The goal is a band gap of 3.6 eV, with a tolerance of 0.1 eV. We go through 12 crystals of space group C222_1 one at a time and calculate the band gap with r2SCAN in VASP. Before these calculations, we relax all crystal structures with PBEsol.

The following table gives the mean atomic mass of the candidates, known before the search.

| candidate | mean atomic mass (u) |
|---|---|
| LuSc2TaO7 | 50.7 |
| NaLiAl2Se4 | 50.0 |
| Ga2InSb3 | 103.3 |
| Ga2InP3 | 57.9 |
| SiO2 | 20.0 |
| ZnCdHgSe3 | 102.5 |
| Ga2InAs3 | 79.8 |
| AlIn2As3 | 80.2 |
| TaAl3O7 | 34.0 |
| Ga3SbAs2 | 80.1 |
| Y3TaO7 | 50.9 |
| SrMnO3 | 38.1 |

For crystals of space group C222_1, earlier results indicate that the mean atomic mass and the band gap mostly move in opposite directions. The search therefore picks candidates by their mean atomic mass.

We start with AlIn2As3, which gives 0.9 eV.

This is too low, so the next candidate has a lower mean atomic mass: SrMnO3, at 38.1 u. It gives 1.7 eV.

Too low, so we turn to SiO2, whose mean atomic mass of 20.0 u is lower. It gives 6.2 eV.

Joining the last two results by a straight line gives a mean atomic mass of roughly 30.5 u. We take TaAl3O7 (34.0 u), the nearest candidate left, and obtain 3.4 eV.

This concludes the search with no crystal found. The data collected so far, together with the rule that steers the search, require mean atomic mass between 20.0 u and 34.0 u for a crystal at 3.6 eV. None of the remaining candidates meets this condition. The closest case is that of TaAl3O7, at 3.4 eV, and the search stops after four runs.